Finding the right biaxial strain in the (0001) plane for a chosen minimum direct gap in MgSnO3 (R-3)

At which biaxial strain in the (0001) plane does the minimum direct gap of MgSnO3 (R-3) reach 3.04 eV, give or take 0.01 eV? Calculations with PBEsol in GPAW can answer that. The choice is limited to the settings that can actually be calculated, namely -1.5, -1, -0.5 and 0 %.

We start at -1.5 % and get 3.08 eV.

The opening run sat at one end of the range of settings, and its value was too high. With only one direction left to explore, we move to -1 %, which produces 3.04 eV. With this result inside the tolerance, the search is complete after two runs.